## Reaching a wanted volume per atom in NaLiICl (R3m): a scan of the pressure

At which pressure does the volume per atom of NaLiICl (R3m) come to 24.344 Å³, within 0.100 Å³? This is answered with calculations using PBE in Quantum ESPRESSO. The choice is limited to 0, 0.5, 1 and 2 GPa, because runs were possible only at these settings.

A first run at 0 GPa results in 25.501 Å³. Up to this point the value was too high. It is known that pressure lowers the volume per atom, so the search moved to 0.5 GPa and obtained 24.916 Å³. A linear estimate based on the last two runs points to about 0.99 GPa. We therefore run at 1 GPa, the closest available setting, and obtain 24.401 Å³. The difference from the target is within the tolerance, and the search was complete after three runs.